For SeBr (Aea2), which pressure gives a change in volume per atom of -10.62 % within 0.50 %? Calculations with rev-vdW-DF2 in VASP answer this. The calculations cover 2, 4, 6 and 8 GPa. No other settings are available.

Start at 8 GPa. Result: -21.58 %.
Run one was made at an extreme setting and came out too low. That leaves settings on one side only. 6 GPa is next, with a result of -18.52 %.
A linear estimate puts the target near 0.8 GPa. The run at 2 GPa, the nearest available, gives -10.68 %.
That meets the target of -10.62 % within the tolerance. No further runs are needed.